The task was to find the strain along [0001] under uniaxial stress at which the mean nearest-neighbour distance of MgZnO2 (R-3m) reached 2.1062 Å, within 0.0005 Å. This was answered with calculations using AM05 in Quantum ESPRESSO 7.5. Only the settings -3, -2, -1 and 0 % were accessible to the calculations.

At 0 %, the first calculation gave 2.1155 Å. So far the value had been too high. It is established that stretching a crystal usually moves its atoms apart, so -1 % was chosen for the next run, and it gave 2.1122 Å.

The last two runs, joined by a straight line, pointed to about -2.8 %. The next run was therefore made at -3 %, the nearest available setting, and gave 2.1062 Å. This was close enough to the target, and we stopped the search at that point.